# Which of the crystals that contain selenium meets a density of states near the Fermi level target

One candidate at a time, the density of states near the Fermi level is calculated with RPBE in Quantum ESPRESSO until one of 8 crystals that contain selenium gives 1.799 states/eV per atom within 0.060 states/eV per atom. The structures used here were first relaxed with PBE.

The table gives the known mean atomic mass of each candidate.

```
candidate	structure	mean atomic mass (u)
SrRuSe3	cubic perovskite	85.1
FeSe	wurtzite	67.4
FeSe	NiAs type	67.4
FeSe	rock salt	67.4
CuSbSe2	R3m	85.8
CrAuSe2	P-3m1	101.7
Cu2MoSnSe6	R3	81.6
TaNbSe3	P2_1/m	102.2
```

Guide for the search: in crystals that contain selenium, earlier results pair a higher mean atomic mass mostly with a lower density of states near the Fermi level.

Starting with TaNbSe3, the density of states near the Fermi level comes out as 0.442 states/eV per atom. Since the value is below the target, Cu2MoSnSe6 follows, with its lower mean atomic mass of 81.6 u. It gives 0.443 states/eV per atom. A lower mean atomic mass should raise the result. Candidate FeSe (wurtzite) (67.4 u) gives 1.841 states/eV per atom. This crystal is the one sought. Search complete.